This workflow searches for the strain along [110] under uniaxial stress that brings the volume per atom of ScInN2 (P4/mmm) to 11.819 Å³ (tolerance 0.007 Å³). Each run is a PBEsol calculation in Quantum ESPRESSO 7.5. Only the settings -3, -2, -1 and 0 % are available for runs in this workflow.

The first run, at -3 %, gives 11.775 Å³.
Because stretching a crystal usually gives it more volume and the current value is too low, the workflow selects -1 % as the next setting. It returns 11.869 Å³.
A straight line through the last two runs reaches the target at about -2.1 %. The nearest available setting is -2 %, which gives 11.821 Å³.
With this value inside the tolerance, the workflow finishes.